# Finding the biaxial strain in the (0001) plane that gives Nb3Al2Mo3 (R32) the right density

At what biaxial strain in the (0001) plane does Nb3Al2Mo3 (R32) arrive at a density of 7.965 g/cm³, give or take 0.020 g/cm³? The search below answers this with PBE calculations in CP2K. Because runs can only be performed at -2, -1, 0, +1 and +2 %, the question comes down to choosing among these settings.

A first calculation at 0 % yields 7.795 g/cm³.

It is known that stretching a crystal usually lowers its density. Since the value found so far is too low, the search shifts accordingly to −2 %, where the result is 7.954 g/cm³. With that, the target of 7.965 g/cm³ is met within the tolerance, and two runs turned out to be enough.